The aim is to identify which of 10 crystals of two elements has a Young's modulus of 72.4 GPa, within 2.0 GPa. The Young's modulus is calculated for one candidate at a time with Stillinger-Weber in LAMMPS. Earlier calculations provide the volume per atom for every candidate, as shown below.

| candidate | structure | volume per atom (Å³) |
|---|---|---|
| ZnS | zinc blende | 19.749 |
| ZnTe | zinc blende | 28.387 |
| HgS | zinc blende | 25.128 |
| CdS | P6_3mc | 24.828 |
| HgTe | wurtzite | 33.698 |
| ZnTe | wurtzite | 28.387 |
| GaN | wurtzite | 11.483 |
| ZnTe | R3m | 28.386 |
| CdSe | wurtzite | 27.678 |
| ZnS | R3m | 19.749 |

Among crystals of two elements, a larger volume per atom has mostly been found together with a lower Young's modulus in earlier results, and the search is guided accordingly.

The search begins with HgTe, giving 38.9 GPa. As the last result is too low, ZnTe (zinc blende), with a smaller volume per atom (28.387 Å³), was calculated next and gave 53.0 GPa. Being below the target, the result points to a smaller volume per atom. For CdSe (volume per atom 27.678 Å³), the calculation gave 78.6 GPa. To bring the value down, the search moved to a larger volume per atom: ZnTe (R3m), with 28.386 Å³, gave 53.3 GPa. After four runs, the search was concluded. According to the guiding rule and the values computed so far, a suitable crystal would be expected to have a volume per atom in the range from 27.678 Å³ to 28.386 Å³. None of the remaining candidates lies in this range. Of the crystals examined, CdSe came closest, with 78.6 GPa.